At which biaxial strain in the (0001) plane does the minimum direct gap of ScAlGaInO6 (R3) reach 3.462 eV, within 0.007 eV? Calculations with vdW-DF in SIESTA 5.4.2 are used to find out. The crystal structures were relaxed beforehand with PBEsol. Results can be obtained at -2.25, -1.5, -0.75 and 0 %, but not at intermediate settings.

The search begins at 0 %, which gives 3.317 eV.

A value too low at the extreme setting leaves settings on one side only. Of these, -1.5 % comes next. Its result is 3.423 eV.

By a linear estimate from the two most recent runs, the target lies at about -2.05 %. At -2.25 %, the nearest available setting, the result is 3.463 eV.

This is within the tolerance, and the search ends.